# Finding a target volume per atom among crystals of the WC type

Which of 11 crystals of the WC type has a volume per atom of 25.21 Å³, within 0.80 Å³? The volume per atom is calculated for one candidate at a time, with PBE in the unnamed code.

The mean atomic mass is already known for each candidate and is listed below.

```
candidate  mean atomic mass (u)
CaBi                     124.53
NbP                       61.94
BeB                        9.91
ScPb                     126.08
GeN                       43.32
BAs                       42.87
EuBi                     180.47
RuSn                     109.89
KF                        29.05
NbAs                      83.91
NbSb                     107.33
```

Since earlier results for crystals of the WC type show that a higher mean atomic mass mostly comes with a larger volume per atom, the candidates are chosen with this in mind.

We begin with RuSn, which gives 17.94 Å³.

Too low. We move to a higher mean atomic mass and take EuBi, whose mean atomic mass is 180.47 u. The result is 36.06 Å³.

A straight line through the last two results puts the target at a mean atomic mass of about 138.21 u. Of the remaining candidates, ScPb comes nearest (126.08 u), and it gives 25.68 Å³.

This crystal is therefore the one that was sought, and the search ends here.